Finding the biaxial strain in the (110) plane that gives HfN (rock salt) the right mean nearest-neighbour distance

The question is which biaxial strain in the (110) plane gives HfN (rock salt) a mean nearest-neighbour distance of 2.2642 Å, within a tolerance of 0.0009 Å. Each step is a calculation with PBE, carried out in CP2K 2026.2. Runs are available at -1.2, 0, +1.2 and +2.4 % and at no other settings.

The first run, at +1.2 %, gives 2.2617 Å. So far the result is too low. Physics offers a guide here: stretching a crystal usually moves its atoms apart. Following that hint, the next run uses +2.4 % and yields 2.2660 Å. In the end no setting hits the mark. The neighbouring settings +1.2 % and +2.4 % give results that bracket the target of 2.2642 Å, yet neither falls within the tolerance. The closer of the two is +2.4 %, at 2.2660 Å, and a straight line between the two results would reach the target at roughly +1.9 %.